For Se2C (Pa-3), the pressure is sought at which the minimum direct gap comes to 3.95 eV, within 0.04 eV. Each run is a calculation with G0W0@PBE in VASP 6.6.1. These calculations start from structures that had already been relaxed with r2SCAN+rVV10. The set of settings at which calculations were possible is limited to 0, 0.5, 1, 1.5 and 2 GPa.

The first calculation, at 0 GPa, gives 4.38 eV. A value that is too high at an extreme setting leaves only one direction open. Accordingly, 0.5 GPa was examined next, and it gave 4.14 eV.

A straight line through the preceding two runs meets the target at approximately 0.90 GPa. Since 1 GPa is the nearest setting available, the calculation is made there, giving 3.95 eV. This lies within the tolerance around the target of 3.95 eV, and the search ends after three runs.